At which biaxial strain in the (0001) plane does the in-plane stress of FeSe (NiAs type) reach 1.18 GPa, within 0.20 GPa? You answer this with PBE calculations in GPAW 26.7.0. Only the settings -1.5, -0.75, +0.75 and +1.5 % are available for runs.

At −0.75 %, the first calculation yields −1.22 GPa. The current value is too low. From physics we know that more stretching needs more tensile stress, so +0.75 % is the sensible next choice. It yields 1.05 GPa. The value is within the tolerance, and the search ends after two runs.